The aim here is to find the biaxial strain in the (001) plane at which SiGe3O8 (P2) has a density of 5.86 g/cm³, within 0.01 g/cm³. The density was calculated with r2SCAN in VASP 6.6.1. Only the settings -1, -0.5, 0, +0.5 and +1 % are accessible in these calculations.

We started at 0 %, which gives 5.90 g/cm³. At this point the value is too high. It is known that stretching a crystal usually lowers its density. Following this, we chose +1 %, which gives 5.82 g/cm³. The linear estimate based on the last two runs is about +0.50 %. At +0.5 %, the nearest setting available, the result is 5.86 g/cm³. This is within the tolerance of the target, and the search ends here.

For reference, every run discussed so far is collected in the following table in the order it was made.

| strain (%) | density (g/cm³) |
|---|---|
| 0 | 5.90 |
| 1 | 5.82 |
| 0.5 | 5.86 |